This entry determines the biaxial strain in the (001) plane at which the density of CoF2 (rutile) reaches 4.425 g/cm³, within 0.010 g/cm³, using PET-OMat-S calculations in UPET. Runs exist for -4.5, -3, -1.5 and 0 % only.

The search begins at -1.5 %, with a result of 4.504 g/cm³.
It is known that stretching a crystal usually lowers its density. With the current value too high, the next run uses 0 % and yields 4.429 g/cm³.
That result meets the target of 4.425 g/cm³ within the tolerance, so no further runs are needed.